This search looks for the biaxial strain in the (001) plane at which the volume per atom of ZrIr3 (Cu3Au type) comes to 16.120 Å³, within 0.040 Å³. Each run uses revPBE in SIESTA. Only the values -1.5, 0, +1.5 and +3 % can be sampled in the calculations.

A first run at 0 % yields 15.895 Å³. The value so far is too low. We know that stretching a crystal usually gives it more volume. The next run therefore used +3 %. It gave 16.382 Å³. From a straight line through the last two points, the target lies at about +1.4 %. The run at +1.5 % gives 16.129 Å³. This is within the tolerance of the target. The search ends here.